### Search for a given Fermi velocity among crystals that contain molybdenum

The question addressed here is which of 13 crystals that contain molybdenum has a Fermi velocity of 2.484 ×10⁵ m/s, within 0.200 ×10⁵ m/s. The Fermi velocity is calculated for one candidate at a time with PBE in GPAW. The calculations rest on crystal structures obtained beforehand by relaxation with PBEsol. Each candidate's mean atomic mass has been determined previously and is shown below.

| candidate | structure | mean atomic mass (u) |
|---|---|---|
| TiMoSnC | Pmm2 | 68.63 |
| TiMoN2 | R3m | 42.96 |
| WMo2 | CdI2 type | 125.25 |
| MgFeCuMo | P4mm | 59.91 |
| NbW2Mo | Cmm2 | 139.13 |
| VMoC | P3m1 | 52.97 |
| VMoN2 | Pmm2 | 43.73 |
| IrMo | Pmma | 144.09 |
| NiMoSi | half-Heusler | 60.91 |
| NbMoN | P3m1 | 67.62 |
| TiMoSi | P3m1 | 57.30 |
| TaMoN2 | P4/mmm | 76.23 |
| TaWMo2 | Heusler | 139.17 |

Earlier results for crystals that contain molybdenum show that those with a higher mean atomic mass mostly have a higher Fermi velocity, and this tendency guides the choice of candidates. The first candidate is VMoC, and its Fermi velocity comes out at 4.629 ×10⁵ m/s. Since the value exceeds the target, the search turns to a crystal with a lower mean atomic mass, namely TiMoN2 (42.96 u). The result is 2.379 ×10⁵ m/s. With this value the search is complete, as this crystal meets the requirement.